The target was a minimum direct gap of 1.12 eV, within 0.05 eV, among 12 crystals of space group C2 that contain selenium. Each candidate was calculated separately with PBEsol in GPAW 26.7.0. Before the search, the formation energy of each candidate was known from earlier calculations. The values were these.

```
candidate     formation energy (eV/atom)
Al3InHg2Se8                        −0.62
MgGa2Se2S2                         −0.84
SiSnSe4                            −0.25
Al2Ag2SeS3                         −0.71
MgIn2Se2S2                         −0.77
Zn6Te5Se                           −0.44
MgAl2Se2S2                         −1.07
ZnGa4CdSe8                         −0.59
ZnGa2Se2S2                         −0.68
AlGaCu2Se2S2                       −0.62
Zn2Al3InSe8                        −0.73
MgZn4CdSe6                         −0.73
```

Among crystals of space group C2 that contain selenium, a higher formation energy had mostly gone with a smaller minimum direct gap in earlier results, and the candidates were chosen accordingly. SiSnSe4 was calculated first and gave 0.95 eV. This was too low, so a crystal with a lower formation energy came next: Zn6Te5Se, with −0.44 eV/atom. It gave 1.13 eV. Zn6Te5Se gave 1.13 eV, which met the target of 1.12 eV, and the search ended after two runs.